Calculations with PET-OMat-S in UPET are used to find at which share of N replaced by P the lattice parameter a of YN (rock salt) comes to 5.66 Å, within 0.04 Å. Runs could be performed at 0, 25, 50, 75 and 100 % and at no other settings.

The first run, at 25 %, gives 5.14 Å. A second run at 50 % is needed, because the value is too low and one run does not reveal which way to move. It gives 5.34 Å. By a linear estimate from the last two runs, the target lies at about 90 %. At 100 %, the nearest setting available, the value is 5.67 Å. The result falls within the tolerance, which concluded the search.

Listed below, in order of execution, are all the runs discussed so far.

| share replaced (%) | a (Å) |
|---|---|
| 25 | 5.14 |
| 50 | 5.34 |
| 100 | 5.67 |